We seek the biaxial strain in the (0001) plane at which Al2SbAs (R3m) attains a mean nearest-neighbour distance of 2.5400 Å, within 0.0010 Å, using MACE-MPA-0 calculations in MACE 0.3.16. Calculations are, however, available only at -1.5, -0.75, 0, +0.75 and +1.5 %, so the answer must be drawn from these settings alone.

Starting at +0.75 %, one obtains 2.5328 Å. It is known that stretching a crystal usually moves its atoms apart. As the result obtained so far is too low, the search moves accordingly to +1.5 %, where the value is 2.5396 Å. The result lies within the tolerance, so no further runs are needed.